**Searching among crystals that contain silicon for a given maximum zone-centre phonon frequency without LO shift**

Which of 8 crystals that contain silicon has a maximum zone-centre phonon frequency without LO shift of 306.85 cm⁻¹, within 10.00 cm⁻¹? We calculate the maximum zone-centre phonon frequency without LO shift for one candidate at a time, using BLYP in SIESTA. Earlier calculations provide a useful starting point. The table lists the mean nearest-neighbour distance of every candidate.

| candidate | structure | mean nearest-neighbour distance (Å) |
|---|---|---|
| CsRbSiF6 | F-43m | 2.067 |
| ZrSiO4 | Cmmm | 1.890 |
| TiSiO4 | F-43m | 1.679 |
| MgSiN2 | R3m | 1.816 |
| HfSiO4 | Cmmm | 1.885 |
| Si5C3 | P-43m | 2.037 |
| TiSiO4 | Cmmm | 1.863 |
| V3Si | Pm-3n | 2.457 |

We can make use of earlier results for crystals that contain silicon. In those, the mean nearest-neighbour distance and the maximum zone-centre phonon frequency without LO shift mostly move in opposite directions, so a larger mean nearest-neighbour distance points to a lower maximum zone-centre phonon frequency without LO shift.

The first candidate is TiSiO4 (Cmmm), which gives 813.10 cm⁻¹.

We are above the target, so the next crystal should have a larger mean nearest-neighbour distance. V3Si fits, with 2.457 Å, and gives 310.80 cm⁻¹.

We are now within the tolerance, so this is the crystal the search was meant to find.